For ZnCdO2 (P4/mmm), the pressure giving a lattice parameter a of 3.173 Å within 0.004 Å is searched for, using PET-OMat-S as implemented in UPET 0.3.1. The settings considered here are restricted to 0, 3, 6 and 12 GPa.

The search is begun at 3 GPa, where 3.234 Å is found. It is known that pressure usually shortens the lattice parameters. With the current value too high, the calculation was therefore repeated at 12 GPa, which yielded 3.176 Å. The target is thus reached within the tolerance, and the search was completed after two runs.